We calculate the maximum zone-centre phonon frequency without LO shift of ScGa2InN4 (P3m1) with PBEsol in the unnamed code at several values of the strain along [0001] under uniaxial stress, and stop when it reaches 675.5 cm⁻¹ within 0.5 cm⁻¹. At present the workflow accepts just the settings -1, -0.5, 0, +0.5 and +1 %.

At 0 %, the first calculation yields 678.1 cm⁻¹. Too high so far. To learn which way to go, we add a run at +1 %, which gives 673.0 cm⁻¹.

A linear estimate from the last two runs puts the target near +0.51 %. We run the nearest available setting, +0.5 %, and get 675.8 cm⁻¹. The result matches 675.5 cm⁻¹ within the tolerance, and the search stops after three runs.